# AlRu (CsCl type): biaxial strain in the (111) plane required for a specified density

Target: a density of 7.865 g/cm³ for AlRu (CsCl type), within 0.020 g/cm³. Setting varied: biaxial strain in the (111) plane. Each run is calculated with PET-MAD-S 1.6 in UPET 0.3.1. Only the settings -1.5, -0.75, 0, +0.75 and +1.5 % are supported for runs.

Starting at 0 %, the run returns 8.031 g/cm³.

The current value is too high. Since stretching a crystal usually lowers its density, the next run uses +0.75 %, which gives 7.949 g/cm³.

The linear estimate from the last two runs is about +1.52 %. The run at +1.5 %, the closest available setting, gives 7.865 g/cm³.

With this result inside the tolerance, the workflow finishes after three runs.